**Screening crystals of space group Pmmn that contain nitrogen by lattice parameter a**

One candidate at a time, calculations with PET-OMAD-S in UPET 0.3.1 determine the lattice parameter a until one of 11 crystals of space group Pmmn that contain nitrogen gives 2.8602 Å within 0.0100 Å. Below, the table shows the mean atomic mass of each candidate, available beforehand.

```
candidate  mean atomic mass (u)
ScGaN2                     35.7
Al2RuN3                    32.8
ScInN2                     46.9
ZrTiN2                     41.8
TiAl2N3                    24.0
Nb3CN2                     53.1
Hf2CN                      95.7
ZrHfN2                     74.4
ScAlN2                     25.0
Sc4AlInN6                  33.8
Nb2CN                      53.0
```

Earlier results for crystals of space group Pmmn that contain nitrogen show that those with a higher mean atomic mass mostly have a larger lattice parameter a. This guides the choice of candidates.

The first candidate is ZrHfN2. Its lattice parameter a is 3.1385 Å.

Since the value lies above the target, the search picks Nb3CN2, whose mean atomic mass of 53.1 u is lower. It gives 3.1238 Å.

That is too high, so the next candidate has a lower mean atomic mass: ZrTiN2, with a mean atomic mass of 41.8 u. It gives 3.0929 Å.

The result exceeds the target. The search moves to a lower mean atomic mass and takes Al2RuN3 (32.8 u), which gives 2.8537 Å.

The search ends here, after four runs, with this crystal as the answer.